Here the aim is to find, among 8 films that contain mercury, one with an ionisation energy of 5.63 eV, within 0.04 eV. The calculations use LDA in PySCF 2.15.1 and cover one candidate at a time. The geometry of each crystal was relaxed beforehand, using PBEsol. Earlier calculations give the band gap for every candidate. They are listed below.

```
candidate         crystal structure                     film  band gap (eV)
CdHgS2(100)                  Pmn2_1                    8.3 Å            1.3
Hg2TeSe(110)                      –   9 Å, Te at the surface            0.5
CdHgTeS(11-20)                  R3m                    6.6 Å            1.0
Hg2Pb3Te5(11-20)                  –  11 Å, Hg at the surface            0.2
HgS(10-10)                   P3_221                    8.3 Å            1.2
Hg2SeS(110)                       –    9 Å, S at the surface            0.6
HgSe(11-20)                wurtzite                    6.5 Å            1.1
Hg5Se4S(11-20)                  R3m                    4.3 Å            1.1
```

Earlier results for films that contain mercury show that those with a larger band gap mostly have a higher ionisation energy. This guides the choice.

1. The search begins with CdHgS2(100), which gives 6.01 eV.
2. This is too high. So the next candidate should have a smaller band gap. It is CdHgTeS(11-20), with a band gap of 1.0 eV. It gives 5.43 eV.
3. This falls short of the target. The next crystal, HgS(10-10), has a larger band gap of 1.2 eV. Its result is 6.03 eV.
4. This lies above the target. A crystal with a smaller band gap is tried next: HgSe(11-20), at 1.1 eV. The result is 5.63 eV.

So this crystal meets the target of 5.63 eV. The search stops.